Nb4AsP3 (C2): finding the biaxial strain in the (001) plane that gives the wanted volume per atom

Here we look for a biaxial strain in the (001) plane that brings the volume per atom of Nb4AsP3 (C2) to 16.511 Å³. The tolerance is 0.020 Å³. The runs use PBE in VASP 6.6.1. The calculations can be done at 0, +0.5, +1 and +1.5 %. No other settings are available.

The first run, at 0 %, gives 16.393 Å³.

The last value was too low. Since stretching a crystal usually gives it more volume, the right move is toward +0.5 %. The result there is 16.523 Å³.

This is close enough to the target of 16.511 Å³, and we stop after two runs.